### Finding a crystal with the wanted density among crystals that contain aluminium

Using PET-OMat-S in UPET 0.3.1, we go through 11 crystals that contain aluminium one by one, looking for a density of 4.27 g/cm³ within 0.20 g/cm³. Below is the mean atomic mass for all candidates, known before the search starts.

| candidate | mean atomic mass (u) |
|---|---|
| La3Al2FeO9 (P4/mmm) | 45 |
| Al3GaAs2N2 (Fmm2) | 41 |
| AlCu2 (P4/nmm) | 51 |
| Al2AsP (Pm) | 40 |
| HfAlCu2 (P4mm) | 83 |
| AlIn2N3 (P-3m1) | 50 |
| Al2InSbP2 (I-4m2) | 59 |
| SmAlGe (I4_1md) | 83 |
| LiAlGe (I4_1md) | 36 |
| AlNiCuAg (P4mm) | 64 |
| MnAlPt2 (Heusler) | 118 |

Among crystals that contain aluminium, a higher mean atomic mass has mostly gone with a higher density in earlier results. We use that to guide the choice.

The first candidate is LiAlGe, and its density comes out as 2.84 g/cm³. Below the target. La3Al2FeO9 has a higher mean atomic mass, 45 u, and gives 6.61 g/cm³. A straight line through the last two results puts the target at a mean atomic mass of about 39 u. Of the candidates left, Al2AsP comes nearest (40 u), and it gives 2.99 g/cm³. Drawing a straight line through the last two points, the target should sit at a mean atomic mass near 42 u. The closest remaining candidate is Al3GaAs2N2 at 41 u, which gives 4.18 g/cm³. This is the crystal we were looking for, so the search stops here.